The aim is to identify which of 11 crystals of space group R-3 that contain oxygen has a volume per atom of 8.635 Å³, to within 0.200 Å³. The volume per atom is calculated with LDA in VASP, one candidate at a time.

The mean atomic mass of each candidate is already known and is listed in the following table.

| candidate | mean atomic mass (u) |
|---|---|
| LaAlO3 | 43 |
| MgSnO3 | 38 |
| AlAgC2O6 | 25 |
| ScAlO3 | 24 |
| AlCuC2O6 | 21 |
| GaAuC2O6 | 39 |
| Sr2TaBiO6 | 66 |
| Sc3AlO6 | 26 |
| Ba6Na2TaBiO12 | 66 |
| FeCoC2O6 | 23 |
| AlAuC2O6 | 34 |

In selecting candidates, use is made of the observation, based on earlier results for crystals of space group R-3 that contain oxygen, that a higher mean atomic mass is mostly associated with a larger volume per atom.

1. Starting with AlAuC2O6, the calculated volume per atom is 9.953 Å³.
2. This value is too high, so a crystal with a lower mean atomic mass is considered next: AlAgC2O6, whose mean atomic mass is 25 u. It gives 9.678 Å³.
3. To lower the result, a candidate with a lower mean atomic mass is selected, namely AlCuC2O6 (21 u). It yields 8.602 Å³.

AlCuC2O6 meets the target with 8.602 Å³, after three runs.